Calculations with PBEsol in SIESTA, one candidate at a time, are used to find which of 13 crystals that contain sulfur has an effective electron mass of 0.337 mₑ, allowing 0.020 mₑ.

Earlier calculations already provide the minimum direct gap of each candidate, listed in the table below.

| candidate | minimum direct gap (eV) |
|---|---|
| CaSO4 (Cmcm) | 6.497 |
| Lu2ZnS4 (spinel) | 0.450 |
| AgAuS (Cmcm) | 0.505 |
| Zn4HgSeS4 (R3m) | 1.004 |
| LiZnAgS2 (I-4m2) | 0.771 |
| Lu2ScGaS6 (P-6m2) | 0.569 |
| Cd4HgS5 (R3m) | 0.725 |
| CsKS (P4/nmm) | 2.376 |
| Sr2SeSO6 (Pm) | 3.406 |
| Mg4CdSe4S (Imm2) | 2.222 |
| Be4CdTe4S (Imm2) | 2.611 |
| Mg2HgSe2S (Cmc2_1) | 1.610 |
| CdZnS2 (P6_3mc) | 1.472 |

Past results for crystals that contain sulfur suggest that a larger minimum direct gap mostly comes with a larger effective electron mass. The search leans on that tendency when picking candidates.

The search starts with Lu2ZnS4, which gives 0.194 mₑ. The result falls short, which calls for a crystal with a larger minimum direct gap. The choice falls on CdZnS2, at 1.472 eV, and the calculation gives 0.146 mₑ. Contrary to the rule of thumb, CdZnS2 lands further from the target, a reminder that the minimum direct gap does not tell the whole story. The search continues from here. Being too low, the result points towards a larger minimum direct gap, so Sr2SeSO6 is tried next. Its minimum direct gap is 3.406 eV, and it yields 0.746 mₑ. A linear estimate places the target at a minimum direct gap of around 2.088 eV, so the next candidate is Mg4CdSe4S, whose minimum direct gap is 2.222 eV. It gives 0.182 mₑ. A straight line through the last two results puts the target at a minimum direct gap of about 2.547 eV. Of the crystals left, Be4CdTe4S comes closest with 2.611 eV, and it gives 0.353 mₑ. This is within the tolerance of the target value, so this crystal is the answer.